Thickness of a hydrogen-capped film with (11-20) faces and the electron affinity of Si3Ge (R3m)

We search for the thickness of a hydrogen-capped film with (11-20) faces that brings the electron affinity of Si3Ge (R3m) to 3.49 eV within 0.02 eV, using r2SCAN in the unnamed code. The available runs cover 5.8, 7.8, 9.7 and 11.6 Å and no settings in between.

At 5.8 Å, the first run yields 3.20 eV. The search opens at the extreme end of the range, and the result there is too low. That leaves settings on one side only. We run 9.7 Å next and obtain 3.48 eV. That result meets the tolerance, and the search ends after two runs.